**Strain along [100] under uniaxial stress and the mean nearest-neighbour distance of TaNbB2 (Amm2)**

At which strain along [100] under uniaxial stress does the mean nearest-neighbour distance of TaNbB2 (Amm2) come to 2.1584 Å, within 0.0020 Å? I used PBE calculations in CP2K 2026.2 to find out. I can only run the calculation at the following settings: 0, +1, +2 and +3 %.

I started at 0 %, which gives 2.1482 Å. So far the value is too low. Since stretching a crystal usually moves its atoms apart, I moved to +2 %, which gives 2.1709 Å. The linear estimate from the last two runs is about +0.9 %. I used +1 %, the nearest setting available, and it gives 2.1595 Å. That result lies close enough to the target of 2.1584 Å, and the search stops after three runs.